Here we search for the share of Eu replaced by Ba that brings the Debye temperature of EuO (rock salt) to 318 K, to within 3 K. Each trial is a calculation with MACE-MPA-0 in MACE 0.3.16. Only 0, 25, 50, 75 and 100 % are available as settings for the runs, and any answer must be chosen from among them.

Our first calculation, at 100 %, yields 287 K.

Since the first run sat at the edge of the available settings and its value was too low, all remaining candidates lie on one side. Of these, 50 % comes next, and it gives 317 K.

That result is close enough to the target, 318 K, and the search ends after two runs.